### Searching crystals that contain lead for a wanted formation energy

We search 14 crystals that contain lead for one whose formation energy equals -2.719 eV/atom within 0.100 eV/atom. Each candidate in turn gets a calculation with PBE in VASP 6.6.1.

The table below lists the mean nearest-neighbour distance of every candidate, taken from earlier calculations.

```
candidate           mean nearest-neighbour distance (Å)
Sr3PbO (Pm-3m)                                   2.8212
BaTi2PbO6 (Pmm2)                                 2.0264
SrSnPb2 (P4/mmm)                                 3.5267
Li2MgPb (P6_3/mmc)                               2.8645
SrTiRuPbO6 (P4mm)                                2.1163
SnPb3S4 (P4/mmm)                                 2.9622
GdAgPb (P6_3/mmc)                                3.0234
KLiPbN2 (P-4m2)                                  2.3626
Sr2SnPbO6 (P4/mmm)                               2.2440
ZrRuPb2O6 (C2/m)                                 2.1399
Si5Pb (P3m1)                                     2.4103
Zn2Pb2Se3S (Pm)                                  2.6219
HfTi2PbO6 (P4/mmm)                               2.0950
LaScPbO4 (I4mm)                                  2.1571
```

Among crystals that contain lead, a larger mean nearest-neighbour distance mostly goes with a higher formation energy, as earlier results show. The search uses this to choose its candidates.

For Si5Pb, the first candidate, the calculated formation energy is 0.245 eV/atom.

The result lies above the target. We therefore turn to BaTi2PbO6, whose mean nearest-neighbour distance of 2.0264 Å is smaller, and obtain -2.716 eV/atom.

This crystal is therefore the one the search looks for.